This memo describes a search among 12 crystals of space group R3m for one with an elastic constant C44 of 30.57 GPa, within 4.00 GPa. Candidates are calculated one by one with SevenNet-0 in SevenNet 0.13.0.

For each candidate, the mean nearest-neighbour distance is already known from previous calculations and is listed below.

```
candidate,mean nearest-neighbour distance (Å)
ScZn3InO6,2.0193
Li2Zn2PN,2.2096
HfVWC2,2.1391
AlGaSbAs,2.5294
Al2In2BiAs3,2.5873
AlGaO3,1.9078
ZnNiTe2,2.5262
TiNb3CN3,2.1806
SiGe9,2.4644
ZrTaC,2.2285
GaIn4AsP4,2.5254
K2Ba3Sr3,4.1698
```

The selection relies on a trend seen in earlier results for crystals of space group R3m: those with a larger mean nearest-neighbour distance mostly have a lower elastic constant C44.

The first candidate is TiNb3CN3, whose elastic constant C44 comes out as 115.56 GPa.

With the result too high, a candidate with a larger mean nearest-neighbour distance is selected, namely Al2In2BiAs3 at 2.5873 Å. It yields 14.90 GPa.

A straight line through the last two results puts the target at a mean nearest-neighbour distance of about 2.5240 Å. Of the remaining candidates, GaIn4AsP4 comes nearest (2.5254 Å), and it gives 20.03 GPa.

With the result too low, a candidate with a smaller mean nearest-neighbour distance is selected, namely SiGe9 at 2.4644 Å. It yields 15.71 GPa.

The value for SiGe9 departs from the target in the direction opposite to that expected. Factors other than the mean nearest-neighbour distance are therefore involved. The search is continued. To raise the result, the next crystal has a smaller mean nearest-neighbour distance: ZrTaC, at 2.2285 Å. Its calculation gives 32.30 GPa.

This is the crystal in question, and no further candidates are examined.